## Target density of TlCuTe2 (I-42d) and the corresponding biaxial strain in the (001) plane

Calculations with r2SCAN+SOC in the unnamed code were used to find the biaxial strain in the (001) plane at which TlCuTe2 (I-42d) attains a density of 6.950 g/cm³, within 0.006 g/cm³. Runs are restricted to the settings -1.5, -1, -0.5 and 0 %.

The search was begun at 0 %, where 6.934 g/cm³ was obtained. Because stretching a crystal usually lowers its density, a value that is too low indicates on which side the next setting should lie. Accordingly, -1 % was tried, with a result of 6.990 g/cm³.

According to a straight line through the two latest results, the target lies at about -0.29 %. At -0.5 %, the nearest possible setting, 6.962 g/cm³ was obtained. No setting was found to meet the target. Results for -0.5 % and 0 %, which are adjacent among the available settings, enclose 6.950 g/cm³, yet both lie outside the tolerance. Linear interpolation places the target near -0.29 %. The closest result, 6.962 g/cm³, was obtained for -0.5 %.